**Locating the share of Sn replaced by Hf that gives SnO2 (Pbcn) a chosen maximum zone-centre vibration frequency**

The aim is to find the share of Sn replaced by Hf at which the maximum zone-centre vibration frequency of SnO2 (Pbcn) reaches 757 cm⁻¹, to within 2 cm⁻¹. Calculations with PBEsol in the unnamed plane-wave code are used for this. The available settings are limited to 0, 25, 50 and 75 %.

First run: 746 cm⁻¹ at 50 %.

This lies below the target, and one point gives no direction. A second run at 25 % returns 728 cm⁻¹.

Drawing a straight line through the last two results gives about 65 %, so the next run is at 75 %, the nearest setting. It gives 756 cm⁻¹.

That meets the target of 757 cm⁻¹ within the tolerance, and the search stops after three runs.